Task: find the share of Ca replaced by Pb at which the longitudinal speed of sound of CaTe (rock salt) reaches 3.13 km/s within 0.04 km/s, using PBEsol calculations in VASP. The calculations can be run at 0, 25, 50, 75 and 100 % and at no other setting.

The first run, at 75 %, gives 3.23 km/s.

Too high, but which way to go is not yet known. At 50 %: 3.40 km/s.

A linear estimate puts the target at about 90 %, so 100 % is next and gives 3.12 km/s.

The result is close enough to 3.13 km/s, so the search is complete after three runs.